**Matching a wanted mean nearest-neighbour distance in TiWSi2 (Pmn2_1) by changing the biaxial strain in the (010) plane**

At what biaxial strain in the (010) plane does TiWSi2 (Pmn2_1) reach a mean nearest-neighbour distance of 2.4782 Å, to within 0.0040 Å? I run PBEsol calculations in VASP to answer that. The available runs cover -3.6, -2.4, -1.2 and 0 %, with nothing in between.

I start at 0 % and get 2.5037 Å. The value so far is too high. Since stretching a crystal usually moves its atoms apart, I move to -1.2 %, which gives 2.4780 Å. This meets the target 2.4782 Å within the tolerance, so no further runs are needed. Interpolating between the results, I estimate exactly 2.4782 Å at about -1.19 %.